Among 9 crystals that contain gallium, the workflow seeks one with a band gap within 0.100 eV of 1.828 eV, calculating the band gap with HSE06 in VASP for one candidate at a time. All calculations use structures relaxed earlier with PBEsol.

Candidates and their known mean atomic mass:

| candidate | mean atomic mass (u) |
|---|---|
| AlGaInAs3 (Cm) | 72.7 |
| ZnGa2O4 (spinel) | 38.4 |
| Li2Ga4CuAgS8 (Amm2) | 45.0 |
| Ga2Tl2Te2SeS (Pm) | 114.3 |
| AlGa3SbP3 (R3m) | 56.4 |
| RbHf2GaO6 (P4/mmm) | 60.8 |
| GaB2P3 (Imm2) | 30.7 |
| MgZnAl2Ga2O8 (Imm2) | 29.4 |
| Na2Ga2Te3Se (Fmm2) | 80.9 |

In earlier results on crystals that contain gallium, mean atomic masses and band gaps mostly move in opposite directions, a higher mean atomic mass going with a smaller band gap. The search relies on this.

The first candidate is ZnGa2O4, with a band gap of 4.332 eV.

Since the value is too high, the next candidate is Na2Ga2Te3Se, whose mean atomic mass is higher (80.9 u). Result: 1.137 eV.

The last two results give a linear estimate of about 71.7 u for the mean atomic mass, so AlGaInAs3, at 72.7 u, is next. It gives 1.425 eV.

From a straight line through the last two runs, the target lies near a mean atomic mass of 61.2 u. RbHf2GaO6 (60.8 u) is nearest among the rest and gives 3.294 eV.

The search ended without a match. Based on the results so far and the search rule, the wanted crystal should have a mean atomic mass between 60.8 u and 72.7 u, but no untried candidate falls in that range. The closest result was that of AlGaInAs3, at 1.425 eV.